For Bi2TeO2 (R3m), the aim is a mean nearest-neighbour distance of 2.5925 Å, within 0.0020 Å, and the pressure needed for it is sought through calculations with optB88-vdW in CP2K 2026.2. Runs could be performed at 0, 2, 4, 6 and 8 GPa and at no other settings.

A first calculation at 0 GPa gives 2.6257 Å. The value so far was too high. Since pressure usually brings the atoms closer together, the next run moved to 2 GPa, which gave 2.6133 Å.

Drawing a straight line through the last two results puts the target near 5.4 GPa, so the next run is at 6 GPa, the closest setting available. It gives 2.5914 Å. At 6 GPa, with 2.5914 Å, the target of 2.5925 Å is met.